### Searching crystals that contain phosphorus for a target mean nearest-neighbour distance

One at a time, candidates from 11 crystals that contain phosphorus are calculated with PET-MAD-S 1.6 in UPET 0.3.1 until one shows a mean nearest-neighbour distance of 2.71 Å, within 0.01 Å.

The search can draw on the mean atomic mass of each candidate, already known and given in the table below.

| candidate | mean atomic mass (u) |
|---|---|
| In2BiP (R3m) | 117.40 |
| Ga5As3P2 (I-4m2) | 63.53 |
| GaIn4P5 (Imm2) | 68.39 |
| Al7As5P2 (R3m) | 44.67 |
| Ga3AsP2 (Imm2) | 57.67 |
| Ga2SbP (P-4m2) | 73.05 |
| Al2Ga2InP5 (Imm2) | 46.31 |
| Al4GaP5 (I-4) | 33.25 |
| LiLaPbP2 (Pmmm) | 83.00 |
| Ga3AsPN (Cm) | 54.85 |
| Al2In2AsP3 (Pmm2) | 56.43 |

The choice of candidates rests on earlier results for crystals that contain phosphorus: in these, a higher mean atomic mass usually comes with a larger mean nearest-neighbour distance.

The search starts with Al7As5P2, which gives 2.42 Å.

This is too low, so a crystal with a higher mean atomic mass comes next: LiLaPbP2, with a mean atomic mass of 83.00 u. It gives 2.71 Å.

The result agrees with 2.71 Å within the tolerance, which identifies this crystal as the one sought.